I looked for the share of O replaced by N at which the gap between filled and empty levels of Si2GeO6 (C2) hits 3.07 eV (tolerance 0.02 eV), using HSE06@PBE in GPAW. The structures were relaxed with PBE beforehand. Runs are only available at 0, 2.78, 4.17 and 16.67 %.

First run at 0 %, result 6.47 eV.

The value from the first run, at the edge of the available settings, is too high. That leaves one direction only, and 2.78 % gives 3.11 eV.

That moved the right way but too little. At 4.17 % I get 3.07 eV.

That is within the tolerance, so the search stops here.